## Target maximum instantaneous d-shell moment: candidates from crystals that contain boron

This search goes through 14 crystals that contain boron one at a time, calculating the maximum instantaneous d-shell moment with PBEsol+DMFT in w2dynamics, until one reaches 1.894 μB within 0.040 μB. Before these calculations, all structures were relaxed with r2SCAN. The calculations assume a paramagnet at 600 K.

The table below gives the maximum lasting d-shell moment of every candidate, taken from earlier calculations.

| candidate | structure | max. lasting moment of a d shell (μB) |
|---|---|---|
| MnW3B8 | Pm | 1.19 |
| MnB | I4_1/amd | 1.32 |
| Cr4BC | I422 | 0.22 |
| TiB2 | P6/mmm | 0.06 |
| ZrCoBC | P4/nmm | 0.13 |
| VWB4 | Pmma | 0.22 |
| TaNbB2 | P4/mmm | 0.04 |
| MoB3 | R-3m | 0.00 |
| VWB2 | Amm2 | 0.11 |
| MnB2 | R-3m | 0.42 |
| Mn5B2 | C2/c | 2.23 |
| MoB2 | R-3m | 0.08 |
| CrB2 | P6/mmm | 1.07 |
| Ni2BC | Amm2 | 0.10 |

Earlier results for crystals that contain boron show that those with a larger maximum lasting d-shell moment mostly have a larger maximum instantaneous d-shell moment, which guides the choice here.

Starting with Mn5B2: 2.865 μB. That is too high, so a crystal with a smaller maximum lasting d-shell moment is next: MnB2, whose maximum lasting d-shell moment is 0.42 μB. It gives 1.904 μB. This is the crystal we were looking for, so the search stops here.